The goal is a lattice parameter a of 7.7803 Å for Si2GeN4 (Pm), within 0.0200 Å, by adjusting the share of Si replaced by Sb. The runs below were done with PET-OMat-S in UPET. Runs can be set up at 0, 8.33, 12.5 and 25 %, but not at any setting other than these.

I started at 8.33 %, which gives 7.8430 Å. Too high so far. To see which way the value moves, a second run at 0 % is needed, and it gives 7.7901 Å. That is within tolerance of the target, so the search stops here.